### Finding the strain along [0001] under uniaxial stress that gives MoP (WC type) a desired mean nearest-neighbour distance

To find out which strain along [0001] under uniaxial stress gives MoP (WC type) a mean nearest-neighbour distance of 2.4487 Å, within 0.0007 Å, we carry out a series of PBEsol calculations in VASP 6.6.1. Calculations are available only at the following settings: -0.8, 0, +0.8 and +1.6 %.

A first calculation at -0.8 % yields 2.4345 Å. With the result too low, we can rely on a simple physical fact: stretching a crystal usually moves its atoms apart. The setting that this suggests next is 0 %, and it gives 2.4390 Å. A straight line through the last two runs reaches the target at about +1.72 %. The nearest available setting is +1.6 %, which gives 2.4484 Å. That is close enough to the target of 2.4487 Å, and the search stops.